Finding the number of layers that gives ZnCl2 (R-3m) a chosen band gap

This section determines the number of layers that brings the band gap of ZnCl2 (R-3m) to 5.75 eV within 0.02 eV. The calculations use HSE06@PBE in GPAW 26.7.0. The geometries rest on rev-vdW-DF2, with which we relax each crystal before the calculations reported here. The setting must come from the list 1, 2, 3 and 4 layers, as these are the only values at which a run is possible.

We begin at 2 layers and obtain 5.83 eV.
The value exceeds the target, and one point alone gives no direction. We therefore run at 4 layers and find 5.71 eV.
With the target enclosed by the runs at 2 layers and 4 layers, we choose 3 layers in between. It yields 5.75 eV.
The value falls within the tolerance, which concludes the search.